The aim is to find which of 13 crystals with the zinc-blende structure has a linear thermal expansion coefficient at 300 K of 4.34 ×10⁻⁶/K, to within 0.20 ×10⁻⁶/K. The linear thermal expansion coefficient at 300 K is calculated for one candidate at a time with LDA in Quantum ESPRESSO.

The candidates and their bulk modulus, as obtained in earlier calculations, are tabulated below.

```
candidate,bulk modulus (GPa)
ZnTe,57
TiN,228
GeC,195
AlN,211
AlSb,57
BN,401
BP,175
BeTe,65
BSb,111
ZnS,88
BAs,147
InAs,61
GaAs,75
```

Earlier results for crystals with the zinc-blende structure show that those with a higher bulk modulus mostly have a smaller linear thermal expansion coefficient at 300 K, and this guides the choice of candidates.

BP is taken first, and its linear thermal expansion coefficient at 300 K is 2.82 ×10⁻⁶/K.

The result lies below the target. The next choice, ZnS, has a lower bulk modulus of 88 GPa and gives 5.70 ×10⁻⁶/K.

With the value above the target, a candidate with a higher bulk modulus is needed, and BAs (147 GPa) gives 3.79 ×10⁻⁶/K.

Linear estimate from the last two results: bulk modulus about 130 GPa. Closest remaining candidate: BSb, at 111 GPa. Result: 4.43 ×10⁻⁶/K.

With this the search is complete after four runs: this is the crystal required.